# Finding the biaxial strain in the (001) plane that gives W2MoSi6 (C222) the wanted density

I looked for the biaxial strain in the (001) plane at which W2MoSi6 (C222) has a density of 8.50 g/cm³, within 0.02 g/cm³. The runs used PET-OMat-S in UPET 0.3.1. Keep in mind that the settings are limited to -2, -1, 0, +1 and +2 %.

The starting point was 0 %, which gave 8.59 g/cm³. We are too high at this point. It is known that stretching a crystal usually lowers its density. That points to +2 %, which gives 8.39 g/cm³.

From the last two runs, a linear estimate gives roughly +0.9 %. So I ran +1 %, the nearest setting. That gave 8.49 g/cm³. This lies within the tolerance of the target. The search took three runs.